## Picking out one of the crystals that contain selenium by its band gap

Using G0W0@r2SCAN in VASP, we calculate the band gap of 14 crystals that contain selenium one at a time until one reaches 1.71 eV, within 0.08 eV. The calculations start from crystal structures that r2SCAN has already relaxed. For each candidate, the table gives the known mean atomic mass.

| candidate | structure | mean atomic mass (u) |
|---|---|---|
| CaWSe4 | I4_1/a | 90.0 |
| Ga4SiGeSe2 | I-4 | 67.2 |
| Ga2GeSe | I-42d | 72.8 |
| GaCu2BSe4 | I-4 | 65.4 |
| TlCu2BSe4 | I-4 | 82.3 |
| Ga2SiSe | I-42d | 61.6 |
| Mg2TeSe | P4/mmm | 63.8 |
| AlCu2BSe4 | I-4 | 60.1 |
| InCu2BSe4 | I-4 | 71.1 |
| Ge3Se4O2 | P1 | 62.9 |
| MgSe | rock salt | 51.6 |
| ZnCd5Se6 | P3m1 | 91.8 |
| Cd2SeS | I-42d | 84.0 |
| ZnHgSe2 | Pmn2_1 | 106.0 |

Earlier results on crystals that contain selenium point to a trend: where the mean atomic mass is higher, the band gap is mostly smaller. This trend guides the choice. The first candidate is Ga2SiSe. It gives 1.86 eV. The value is too high. Next comes GaCu2BSe4, whose mean atomic mass of 65.4 u is higher, and it gives 1.75 eV. This is the crystal we are looking for, so the search stops here.